A crystal with an effective electron mass of 0.89 mₑ, within a tolerance of 0.02 mₑ, is sought among 8 crystals that contain yttrium. Calculations are performed one crystal at a time, with r2SCAN in VASP 6.6.1. The following values of band gap were taken from earlier calculations on the candidates.

| candidate | band gap (eV) |
|---|---|
| Y2CdP2Br2 (R3m) | 0.8 |
| LuYO3 (cubic perovskite) | 1.2 |
| Y2Mg3Bi4 (P-43m) | 1.2 |
| LaYSi2O7 (C2) | 5.3 |
| YGe3H3O6 (R3m) | 2.4 |
| YNbO4 (Cmmm) | 2.7 |
| NaLiY2S4 (P1) | 1.9 |
| Y2TaNbO8 (P2) | 4.0 |

Among crystals that contain yttrium, a larger band gap has mostly been found together with a larger effective electron mass in earlier results, and the search is guided accordingly.

Starting with LuYO3, a value of 0.59 mₑ was obtained. To bring the value up, the next pick had a larger band gap. It was NaLiY2S4, whose band gap was 1.9 eV, and the result was 0.48 mₑ. Contrary to expectation, NaLiY2S4 gave a result further from the target, so the band gap cannot serve as the sole guide. Further candidates are considered. As the last result is too low, YGe3H3O6, with a larger band gap (2.4 eV), was calculated next and gave 0.85 mₑ. A linear estimate from the last two points places the target near a band gap of 2.5 eV. The closest remaining candidate is YNbO4, at 2.7 eV, which yielded 0.89 mₑ. The target of 0.89 mₑ is thereby met within the tolerance, and this crystal is identified as the one sought.